The target is a mean nearest-neighbour distance of 2.995 Å, within 0.030 Å, among 9 crystals that contain sulfur. Each candidate is calculated in turn with OFR2, using VASP. For every candidate the mean atomic mass is already available:

| candidate | structure | mean atomic mass (u) |
|---|---|---|
| Ba5Se4S | Immm | 103.5 |
| MgS | P6_3mc | 28.2 |
| Sc3Sb2S | P-3m1 | 68.4 |
| Cu2HgSiS4 | I-42m | 60.5 |
| Cd4Te2SeS | Cm | 102.0 |
| TiS | NiAs type | 40.0 |
| Pb2SeS | P4/mmm | 131.4 |
| AlGaAu2S4 | I-4 | 77.4 |
| Bi2SO2 | I4/mmm | 96.4 |

For crystals that contain sulfur, earlier results show that the mean nearest-neighbour distance is mostly larger where the mean atomic mass is higher. This rule guides which candidate comes next. For Cd4Te2SeS, the first candidate, the calculation gives 2.635 Å. Since the result falls short of the target, Pb2SeS follows, its mean atomic mass being higher at 131.4 u. The result is 3.007 Å. Here the crystal that was looked for is found, and no further candidates are needed.